### Crystals that contain titanium: screening by density of states near the Fermi level

The aim is to find which of 8 crystals that contain titanium has a density of states near the Fermi level of 0.93 states/eV per atom, within 0.02 states/eV per atom. The density of states near the Fermi level is calculated for one candidate at a time with LDA in Quantum ESPRESSO 7.5. The mean nearest-neighbour distance of each candidate, known from earlier calculations, is listed in the following table.

| candidate | mean nearest-neighbour distance (Å) |
|---|---|
| Ti2AlRu (P4/mmm) | 2.6358 |
| TiAs (NiAs type) | 2.5574 |
| Hf2TiC3 (P-3m1) | 2.2285 |
| HfTiTaN3 (P3m1) | 2.1523 |
| Ti3Cr3S (Cm) | 2.2747 |
| TiSi (CsCl type) | 2.6428 |
| HfTiAsC (P4/mmm) | 2.3685 |
| TiTe2 (CdI2 type) | 2.7201 |

In selecting candidates, use was made of the observation that crystals that contain titanium with a larger mean nearest-neighbour distance mostly have a higher density of states near the Fermi level, according to earlier results.

For the first candidate, HfTiAsC, the density of states near the Fermi level comes out as 0.41 states/eV per atom. To raise the result, a candidate with a larger mean nearest-neighbour distance is selected: Ti2AlRu (2.6358 Å), giving 0.94 states/eV per atom. Its value lies within the tolerance, and it is thus the crystal sought.